The question was which of 15 crystals of space group Cmmm came to a Debye temperature of 662.89 K, within 10.00 K. Candidates were calculated one after the other with MACE-MPA-0 in MACE 0.3.16. Known from previous calculations, the mean nearest-neighbour distance of the candidates was as follows.

| candidate | mean nearest-neighbour distance (Å) |
|---|---|
| YNi4Cu | 2.497 |
| YCoNi4 | 2.480 |
| TiNb | 2.832 |
| ErWO4 | 2.036 |
| Fe5Pt2Os | 2.630 |
| HfNbO4 | 2.086 |
| Fe2CoCu | 2.525 |
| Al4CoPtRu2 | 2.561 |
| MnFe2Ni9 | 2.490 |
| V4CN3 | 2.022 |
| TaCo2Mo | 2.660 |
| GdCo4Ni | 2.476 |
| Mg3ZnO4 | 2.123 |
| Ni2PdPt | 2.630 |
| Al2CoCuRu2 | 2.534 |

For crystals of space group Cmmm, earlier results showed mean nearest-neighbour distance and Debye temperature moving in opposite directions: where the mean nearest-neighbour distance was larger, the Debye temperature was mostly lower. The candidates were chosen accordingly. First candidate: TiNb. Its Debye temperature came out as 195.23 K. Result too low. Moved to a smaller mean nearest-neighbour distance with V4CN3 (2.022 Å): 665.72 K. That matched the target of 662.89 K within the tolerance, and the search among crystals stopped here.